Which of 13 crystals of space group P3m1 had an effective electron mass of 0.704 mₑ, within 0.030 mₑ? The effective electron mass was calculated for one candidate at a time with r2SCAN in VASP. Below are the candidates together with their minimum direct gap, as found in earlier calculations.

| candidate | minimum direct gap (eV) |
|---|---|
| MgZn7Se2S6 | 2.16 |
| AlGa4InAs6 | 0.54 |
| Al5GaN6 | 4.04 |
| ZnPb3Se2S2 | 1.87 |
| LiYSeO | 2.26 |
| GaIn5As3P3 | 0.37 |
| Zn2CdSe3 | 1.31 |
| Mg5HgS6 | 1.80 |
| Zn6Te3Se2S | 0.88 |
| AlBAsN | 0.81 |
| CuBiNF | 0.83 |
| Zn4Hg2SeS5 | 0.37 |
| LaAlInN3 | 0.99 |

Previous calculations on crystals of space group P3m1 had shown a tendency for the effective electron mass to be larger when the minimum direct gap was larger. That tendency guided which candidate came next.

Zn6Te3Se2S was calculated first. Its effective electron mass came to 0.139 mₑ.

The result fell short, so a crystal with a larger minimum direct gap came next. LiYSeO, at 2.26 eV, gave 0.815 mₑ.

According to a linear estimate, the target corresponded to a minimum direct gap of about 2.03 eV. The best match left was MgZn7Se2S6, at 2.16 eV, giving 0.187 mₑ.

That was where the search stopped. Both the earlier results and the guiding rule pointed to a minimum direct gap between 2.16 eV and 2.26 eV, but none of the remaining candidates sat in that window. LiYSeO had come closest, at 0.815 mₑ.